Target for KI (CsCl type): a static permittivity of 9.6, within 0.1. I change the biaxial strain in the (110) plane and calculate each setting with PBEsol in VASP 6.6.1. For this, I am restricted to runs at 0, +0.8, +1.6 and +2.4 %.

First setting tried: 0 %. Result: 9.3. My starting point was already at the end of the range, and the result there was too low. That leaves only one direction to go, so the next run was +0.8 %, which gave 9.6. Close enough to 9.6. Search done.